This section determines the strain along [110] under uniaxial stress for which NaLaTi2O6 (P4/mmm) has a mean nearest-neighbour distance of 2.0774 Å, with a tolerance of 0.0003 Å. The calculations were done with VASP 6.6.1 at the PBEsol level. Runs are limited to -1.6, -0.8, 0, +0.8 and +1.6 %.

At −1.6 %, the calculated value is 2.0701 Å.

Stretching a crystal usually moves its atoms apart, and the value so far is too low. The next run accordingly uses 0 % and yields 2.0765 Å.

Direction correct, step insufficient. The next run at +1.6 % gives 2.0781 Å.

A straight line through the last two points meets the target at about +0.90 %, so the next run is at +0.8 %, the nearest available setting. It gives 2.0772 Å.

This is within the tolerance, and the search ends.